### The birefringence of Ca2AuBrO2 (R-3m) and the biaxial strain in the (0001) plane needed to hit the target

I wanted to find the biaxial strain in the (0001) plane at which Ca2AuBrO2 (R-3m) has a birefringence of -0.077 (tolerance 0.002), so I ran the unnamed code with r2SCAN+D3(BJ) at several settings. I should mention that the geometries were relaxed beforehand with r2SCAN. The settings available to me are -4.5, -3, -1.5 and 0 %, and nothing in between.

I began with 0 %, which gave -0.038.

The value from my first run was too high, and that run had used the last setting available in that direction. That left one side only, so I tried −3 % and got -0.065.

A linear estimate from the two latest runs gives about −4.3 %. The nearest available setting is −4.5 %, and there the result was -0.077.

This is close enough to -0.077, and the search ended with that run.

Here is the full list of runs, in the order I ran them.

| strain (%) | birefringence, extraordinary less ordinary index |
|---|---|
| 0 | −0.038 |
| −3 | −0.065 |
| −4.5 | −0.077 |